**The mean nearest-neighbour distance of Ba2ZrSnO6 (Fm-3m) as a function of biaxial strain in the (001) plane: locating a target value**

Using PET-OMat-S in UPET 0.3.1, we search for the biaxial strain in the (001) plane at which the mean nearest-neighbour distance of Ba2ZrSnO6 (Fm-3m) equals 2.2607 Å, give or take 0.0010 Å. Calculations are available only at -1, 0, +1 and +2 %, so the answer has to be one of these settings.

The first run, at 0 %, gives 2.2769 Å. With the value too high, the relevant fact is that stretching a crystal usually moves its atoms apart. Accordingly the next run uses −1 %, giving 2.2608 Å. This is within the tolerance, so the search ends here.